The task was to find the shear strain between [110] and [001] at which the mean nearest-neighbour distance of SiC (zinc blende) reached 1.865 Å, within 0.001 Å. This was determined with PET-MAD-S 1.6+D3(BJ) calculations in UPET. No runs could be made outside the settings 0, +1.5, +3 and +4.5 %.

A first calculation at 0 % returned 1.880 Å.

The search started from an end setting, where the value was found to be too high. This left settings on one side only. +3 % followed and yielded 1.865 Å.

The result met the target of 1.865 Å within the tolerance, so no further runs were made.